**Finding a target formation energy among crystals that contain tungsten**

Calculations with rev-vdW-DF2 in VASP 6.6.1 are used to identify which of 11 crystals that contain tungsten has a formation energy of −0.18 eV/atom, to within 0.03 eV/atom. They are done one candidate at a time.

The mean atomic mass is already known for each candidate and is listed below.

```json
[
  {"candidate": "NbW2Mo3Se6S6 (P-62m)", "mean atomic mass (u)": 78.6},
  {"candidate": "NbW3Te8 (Pm)", "mean atomic mass (u)": 138.8},
  {"candidate": "WTeSe (Pm)", "mean atomic mass (u)": 130.1},
  {"candidate": "NbWTe4 (P-3m1)", "mean atomic mass (u)": 131.2},
  {"candidate": "Pt3WSe7S (P3m1)", "mean atomic mass (u)": 112.8},
  {"candidate": "TaWMo2Se8 (P3m1)", "mean atomic mass (u)": 99.0},
  {"candidate": "Re2W2Te5S3 (Pm)", "mean atomic mass (u)": 122.9},
  {"candidate": "W2Mo2Te7S (Pm)", "mean atomic mass (u)": 123.7},
  {"candidate": "HfW3Te2Se6 (P-6m2)", "mean atomic mass (u)": 121.6},
  {"candidate": "W2Sn2Te5Se3 (P3m1)", "mean atomic mass (u)": 123.3},
  {"candidate": "NbWMo2S8 (Pmm2)", "mean atomic mass (u)": 60.4}
]
```

Since earlier results for crystals that contain tungsten show that a higher mean atomic mass mostly comes with a higher formation energy, the candidates are chosen with this in mind.

The first candidate is NbWMo2S8, and its formation energy comes out as −1.06 eV/atom. Too low. We move to a higher mean atomic mass and take W2Mo2Te7S, whose mean atomic mass is 123.7 u. The result is −0.24 eV/atom. The last two results indicate, by a linear estimate, a mean atomic mass of roughly 128.3 u. Among those left, WTeSe with 130.1 u is nearest, and its result is −0.28 eV/atom. For WTeSe, the value moved away from the target, contrary to the rule of thumb. Evidently the mean atomic mass does not decide the outcome alone, and the search goes on. Since the value lies below the target, NbW3Te8 follows, with its higher mean atomic mass of 138.8 u. It yields −0.17 eV/atom. The result falls within the tolerance, and the search among the crystals stops here after four runs.